The aim is to find the biaxial strain in the (0001) plane at which the mean nearest-neighbour distance of In2TeSe (R3m) comes to 2.724 Å, within 0.002 Å, using PBE+D3(BJ) calculations in GPAW. Calculations can be carried out only at the following settings: -4.5, -3, -1.5 and 0 %.

At 0 %, the first run gives 2.747 Å.

Because stretching a crystal usually moves its atoms apart, a value that is too high indicates which side to search next. The choice is -3 %, giving 2.724 Å.

This meets the target of 2.724 Å within the tolerance, and no further runs are needed after two runs.